Finding the thickness of a film with (001) faces that sets the mean nearest-neighbour distance of NbW2 (I4/mmm)

Which thickness of a film with (001) faces brings the mean nearest-neighbour distance of NbW2 (I4/mmm) to 2.6811 Å? We accept results within 0.0030 Å. Each run is done with VASP at the PBE level. Only the settings 4.8, 9.7, 14.5 and 19.4 Å are available for runs.

Run 1 is at 9.7 Å and gives 2.6997 Å. We are above the target. With one point the direction is unclear, so the next run is at 19.4 Å. It yields 2.7360 Å. Wrong direction. A run at 4.8 Å, on the other side, gives 2.6809 Å. That is within the tolerance of the target. The search ends here.